### Strain along [0001] under uniaxial stress required for a target band gap in K2CO3 (P6_3/mmc)

This record addresses the following question: at which strain along [0001] under uniaxial stress does the band gap of K2CO3 (P6_3/mmc) reach 3.29 eV, within 0.01 eV? The answer is determined by calculations with PBE in SIESTA. Calculations are available only at the following settings: -3, -1.5, 0, +1.5 and +3 %.

The search begins at 0 %, where the result is 3.42 eV. The value is too high, and a single point does not indicate the direction of change. A second run at +3 % gives 3.29 eV. This is within the tolerance, and the search ends here.